The task is to find the biaxial strain in the (001) plane at which MnCoNiPd (Pmm2) has a Fermi velocity of 2.90 ×10⁵ m/s, to within 0.01 ×10⁵ m/s. Calculations with PBE, run in VASP 6.6.1, are used for this. For this question, the available settings are -3, -2, -1 and 0 % only.

The first run, at -3 %, gives 2.77 ×10⁵ m/s. Since the first run sat at the end of the available range and fell short of the target, the remaining candidates all lie on one side. -1 % is taken next and yields 2.90 ×10⁵ m/s. The result lies within the tolerance of the target value, and the search stops after two runs.